We had 11 crystals of three elements and wanted one with a volume per atom of 25.58 Å³, give or take 0.60 Å³. Each candidate took its own PET-OMat-S+D3(BJ) calculation in UPET, one after the other.

For every candidate the mean atomic mass was on hand from the start, listed in the table below.

```
candidate,mean atomic mass (u)
HfBrN (Pmmn),91
SI2O6 (C2/c),42
ZnHgO2 (P3m1),74
Zn2PBr (P3m1),60
ZnCdCl4 (C2/m),53
In2AsP (P3m1),84
AlInTe2 (P-6m2),99
BeMoO4 (F-43m),28
Hf2GeN4 (Imma),69
As3PSe6 (Pm),73
LiTaO3 (R3c),47
```

Earlier work on crystals of three elements had shown that a higher mean atomic mass mostly meant a larger volume per atom, so we chose accordingly.

We picked ZnHgO2 to start with, and it came out at 14.67 Å³. That was too low, so the next crystal had a higher mean atomic mass. It was AlInTe2, with 99 u, and it gave 32.59 Å³. A straight line through the last two results put the target at a mean atomic mass of about 89 u. Of the crystals left, HfBrN came nearest, with 91 u, and it gave 20.92 Å³. The search came up empty. What we had computed, together with the rule behind the search, put the wanted mean atomic mass between 91 u and 99 u. When we went through the candidates not yet tried, none of them had a mean atomic mass in that interval. Our closest result was 20.92 Å³, for HfBrN.